The search covers 10 crystals that contain germanium, with a target Debye temperature of 256.07 K and a tolerance of 10.00 K. The Debye temperature of one candidate at a time is calculated with SevenNet-l3i5 in SevenNet 0.13.0.

Values of mean nearest-neighbour distance for all candidates are available from previous calculations:

| candidate | mean nearest-neighbour distance (Å) |
|---|---|
| ZrHfGe2O8 (Cm) | 1.88 |
| Hf2SiGeO8 (I-4) | 1.80 |
| NiRuSiGe (P2_1) | 2.39 |
| Ca6SiGeO2 (P4/mmm) | 2.55 |
| ZrSi2Ge2C (Imm2) | 2.07 |
| Sr4Al3GaGe4 (P-6m2) | 2.81 |
| ZrHfSiGeO8 (I-4m2) | 1.78 |
| Hf2SiGeO8 (Cmm2) | 1.89 |
| ZnCu2GeTe3Se (P1) | 2.50 |
| Si4Ge3SnC2 (Cm) | 2.07 |

Earlier results for crystals that contain germanium show that a larger mean nearest-neighbour distance mostly comes with a lower Debye temperature. This trend guides the choice of candidates. The search starts with Si4Ge3SnC2, which gives 348.31 K. The value lies above the target, so NiRuSiGe, whose mean nearest-neighbour distance is larger at 2.39 Å, is calculated next. It gives 362.26 K. Against the rule of thumb, NiRuSiGe moved the result away from the target. The mean nearest-neighbour distance is therefore not the only factor, and the search goes on. With the result too high, the search turns to a larger mean nearest-neighbour distance. Ca6SiGeO2, with 2.55 Å, gives 430.99 K. The result of Ca6SiGeO2 did not follow the working rule and moved away from the target. Other factors besides the mean nearest-neighbour distance are involved, and further candidates are calculated. Since the value exceeds the target, a crystal with a larger mean nearest-neighbour distance is chosen next. This is Sr4Al3GaGe4, at 2.81 Å, which gives 259.89 K. This lies inside the tolerance, which identifies this crystal as the one sought.